### Selecting from crystals that contain tin a crystal of given formation energy

Which of 16 crystals that contain tin attains a formation energy of -2.117 eV/atom, within a tolerance of 0.100 eV/atom? Candidates are calculated in turn, at the PBE level in SIESTA. Previous calculations provide the volume per atom for all of the candidates. These values are given below.

| candidate | structure | volume per atom (Å³) |
|---|---|---|
| La2AgAu4Sn | R-3m | 23.006 |
| Ba2NbSnO6 | P4/mmm | 15.082 |
| TiSnPb2O6 | I4/m | 13.346 |
| Mg6AlSn | P-6m2 | 22.081 |
| Li4SnO4 | I4/m | 11.772 |
| ScVSn2O6 | P4/mmm | 12.706 |
| Hf2GeSnO8 | C2/m | 11.079 |
| Cu5Au4Sn3 | P3m1 | 17.147 |
| Ge4Sn3Pb | Amm2 | 31.471 |
| Hf2SnC | P6_3/mmc | 17.651 |
| MgSnO3 | R32 | 11.973 |
| CdCu2Sn | P-6m2 | 19.365 |
| Sc3SnC | Pm-3m | 18.702 |
| SnSiO4 | P2_1/c | 10.302 |
| CsInSn2O6 | P4/mmm | 14.395 |
| CoAgSn2 | Pmn2_1 | 20.325 |

Among crystals that contain tin, a larger volume per atom has generally gone together with a higher formation energy in earlier results. The search makes use of this. For Mg6AlSn, the first crystal calculated, the formation energy is -0.058 eV/atom. As the result exceeds the target, the next candidate should have a smaller volume per atom. Hf2GeSnO8, with 11.079 Å³, yields -2.280 eV/atom. A straight line through the last two results puts the target at a volume per atom of about 11.886 Å³. Of the remaining candidates, MgSnO3 comes nearest (11.973 Å³), and it gives -2.107 eV/atom. After three runs, MgSnO3 is found to meet the target of -2.117 eV/atom, with -2.107 eV/atom.